We seek the share of Li replaced by Na at which Li2O (antifluorite) has a density of 1.95 g/cm³, within 0.02 g/cm³. The answer comes from PBE calculations in CP2K 2026.2. Only the settings 0, 12.5, 62.5, 87.5 and 100 % are available for runs.

A first run at 100 % gives 2.30 g/cm³. The search started from an extreme setting. That run gave a value that was too high. All remaining settings therefore lie on one side. The next choice was 87.5 %, which gave 2.26 g/cm³. The direction was right, the step too short. A run at 62.5 % goes further and gives 2.17 g/cm³. Drawing a straight line through the last two results gives about 1 %. The run at 0 %, the nearest setting, yields 1.96 g/cm³. This meets the target of 1.95 g/cm³ within the tolerance. The search ends after four runs.